Target: a volume per atom of 13.966 Å³ for GaInN2 (P3m1), within 0.040 Å³. Parameter: biaxial strain in the (0001) plane. Method: PBEsol in VASP. Permitted settings for the runs: 0, +1.5, +3 and +4.5 %.

The search starts at +4.5 %, with a result of 14.219 Å³.

Given that the present value is too high and that stretching a crystal usually gives it more volume, the appropriate next setting is +3 %. It gives 13.951 Å³.

The result is within the tolerance, so no further runs are needed. Total: two runs.

An interpolation between the runs places the exact value of 13.966 Å³ near +3.08 %.